Calculations with PBEsol in Quantum ESPRESSO are used to search 16 crystals that contain aluminium for one whose formation energy comes to -0.438 eV/atom, allowing a deviation of 0.070 eV/atom, with one candidate calculated at a time. The table below gives the volume per atom of the candidates, taken from earlier calculations.

| candidate | volume per atom (Å³) |
|---|---|
| Al2GaSb3As4P2 (Cm) | 23.583 |
| AlIn5N6 (P31m) | 14.538 |
| AlGaIn2N4 (Cm) | 13.103 |
| Ti3NbAl2N2 (P3m1) | 13.120 |
| TiTaAl2 (Amm2) | 16.036 |
| AlIn2Sb3 (Imm2) | 32.559 |
| Li3AlN2 (I4_1/amd) | 10.172 |
| Y2Al3Cd3 (P-6m2) | 23.477 |
| Al5Co (R-3c) | 14.257 |
| Al2SeO2 (I4/mmm) | 12.281 |
| BaSrTaAlO6 (F-43m) | 12.181 |
| MgHfAl4N6 (Cm) | 11.467 |
| Hf6AlBSb (P-6) | 18.872 |
| Zn6AlGa2BN8 (P1) | 13.211 |
| Hf5Al2C3 (R-3m) | 15.516 |
| Y6ScAlN8 (C2/m) | 13.196 |

The choice of candidates is guided by earlier results for crystals that contain aluminium, in which the formation energy is mostly higher where the volume per atom is larger.

The search begins with Al5Co, whose formation energy comes out as -0.069 eV/atom.

The result is too high, so a candidate with a smaller volume per atom is needed, and MgHfAl4N6, at 11.467 Å³, gives -1.434 eV/atom.

A linear estimate from the two latest results gives a volume per atom of about 13.503 Å³ for the target, and Zn6AlGa2BN8, which at 13.211 Å³ comes nearest among the remaining crystals, gives -0.268 eV/atom.

The last two results, joined by a straight line, point to a volume per atom of about 12.957 Å³. The search therefore continues with AlGaIn2N4, whose volume per atom of 13.103 Å³ is the closest among those left, and obtains -0.456 eV/atom.

This crystal is therefore the one that was sought, and the search ends here.